We want to find the pressure at which Co2Ni2Pd (R-3m) has a lattice parameter a of 2.534 Å, give or take 0.004 Å. To do so, we run calculations with PBEsol in Quantum ESPRESSO. Only the following settings can be computed: 0, 5, 10 and 20 GPa.

At 0 GPa, the starting point, the result is 2.541 Å.

It is known that pressure usually shortens the lattice parameters. Because the result obtained so far is too high, the next run uses 5 GPa, and it yields 2.523 Å.

The target of 2.534 Å falls in the gap between two neighbouring settings, 0 GPa and 5 GPa. Both results stay outside the tolerance, so no setting qualifies. The best available is 0 GPa, giving 2.541 Å, while a straight-line estimate between the two points to about 1.9 GPa.